Target: a band gap of 0.72 eV (within 0.01 eV) for SnBiSbTe4 (single layer). The biaxial strain in its plane is varied and each setting is calculated with WC in FLEUR MaX-R8.1. The geometries were relaxed with PBE prior to these calculations. Calculations are available only at -3, -1.5, 0, +1.5 and +3 %.

The search begins at -3 % with a result of 0.74 eV. A value above the target at the end of the range leaves only one direction open. The run with 0 % comes next and gives 0.65 eV. Runs at -3 % and 0 % bracket the target. A run at -1.5 % gives 0.69 eV. Neither -3 % nor -1.5 %, two neighbouring settings, gives a result within the tolerance, although the target of 0.72 eV lies between them. Setting -3 % is closer, with 0.74 eV. The target would be reached at about -2.4 % on a straight line between the two.